At what share of Mo replaced by W does Mo (bcc) reach a lattice parameter a of 3.205 Å, to within 0.001 Å? I run LAK calculations in VASP to answer that. I can run the calculations at 0, 25, 50, 75 and 100 % and at no other settings.

The first result, at 50 %, is 3.202 Å. The value lies below the target. To find the direction, I add a run at 75 %, which gives 3.205 Å. That result is close enough to 3.205 Å, and the search ends after two runs.